Which of 10 crystals that contain silicon has a minimum direct gap of 4.69 eV, within 0.10 eV? Calculations in SIESTA with AM05 answer this, one candidate after another.

We already have the mean nearest-neighbour distance of each candidate from earlier calculations. The values are as follows.

```
candidate              mean nearest-neighbour distance (Å)
Y2CdSiO6 (R-3)                                        1.94
SiSb2O5 (Cmc2_1)                                      1.87
Si2GeSnO8 (Cmm2)                                      1.83
SnSiO4 (Cmmm)                                         1.85
SiGe (Imm2)                                           2.41
Mg2SiSnO6 (Cm)                                        1.85
LiGaSi (half-Heusler)                                 2.54
SiGeO4 (Cmmm)                                         1.82
SiGe2Sn3N8 (Pm)                                       1.89
Si3GeO8 (P3)                                          1.64
```

Earlier results for crystals that contain silicon show a pattern. Those with a larger mean nearest-neighbour distance mostly have a smaller minimum direct gap. This guides our choice among them. First, Y2CdSiO6 is calculated. Its minimum direct gap is 3.91 eV. The value lies below the target. So the next candidate should have a smaller mean nearest-neighbour distance. We take SiGeO4, whose mean nearest-neighbour distance is 1.82 Å. The result is 2.54 eV. The value for SiGeO4 went away from the target. This contradicts the rule of thumb. The mean nearest-neighbour distance is only part of the picture. The search goes on from here. Since the result is too low, the next candidate has a smaller mean nearest-neighbour distance. It is Si3GeO8, whose mean nearest-neighbour distance is 1.64 Å. The calculation gives 4.64 eV. This is within the tolerance of the target. This crystal is the one we were looking for.